Which of 13 crystals that contain carbon reaches a longitudinal speed of sound of 9.2 km/s, within 0.2 km/s, is settled by calculation. With MACE-MPA-0 in MACE, the candidates are treated one at a time. For every candidate the mean atomic mass is already known, and the table below lists it.

| candidate | mean atomic mass (u) |
|---|---|
| W2GeC (P6_3/mmc) | 113.1 |
| TaVCN (Pmm2) | 64.5 |
| TaMoC2 (P-3m1) | 75.2 |
| Ta2NbCN2 (Pm) | 82.5 |
| VW2Mo3C6 (P3m1) | 64.9 |
| Ta2Nb3C5 (Immm) | 70.1 |
| TaNbMoC3 (I4mm) | 67.6 |
| Ti3C2N (P-3m1) | 30.3 |
| Si8Ge3C5 (I-4m2) | 31.4 |
| VMoC2 (P4/mmm) | 42.7 |
| Zr2HfMoC2N2 (Cm) | 63.6 |
| ZrSnC2 (P-4m2) | 58.5 |
| TiCrC2 (P4/mmm) | 31.0 |

Earlier results for crystals that contain carbon show that those with a higher mean atomic mass mostly have a lower longitudinal speed of sound. This guides the choice of the next candidate.

The first candidate is TaMoC2, whose longitudinal speed of sound comes out as 7.5 km/s.

Too low. Following the rule of thumb, we choose ZrSnC2, whose mean atomic mass of 58.5 u is lower, and find 4.7 km/s.

With ZrSnC2 the value moved the wrong way. The mean atomic mass guides the search, but it does not decide everything, and we carry on. To bring the value up, we move to a lower mean atomic mass and take Ti3C2N, at 30.3 u. The calculation gives 10.4 km/s.

By a linear estimate the target should lie at a mean atomic mass of about 36.2 u. No remaining candidate is closer than Si8Ge3C5, at 31.4 u, and its result is 7.4 km/s.

Since the value is too low, the next candidate is TiCrC2, with a lower mean atomic mass of 31.0 u. Its result is 9.2 km/s.

This crystal is therefore the one we were looking for.